Problem: at which thickness of a film with (11-20) faces does the electron affinity of Zn2CdO3 (P3m1) reach 4.807 eV, to within 0.020 eV? We answer this with PBE calculations in GPAW 26.7.0. Keep in mind that calculations are available only at 5.1, 6.7, 8.4 and 10.1 Å, so the answer has to be one of these settings.

The calculation at 5.1 Å comes out at 4.572 eV. A value that is too low at an extreme setting leaves only one direction open. Accordingly, 6.7 Å was examined next, and it gave 4.805 eV. The result lies within the tolerance, and we are done.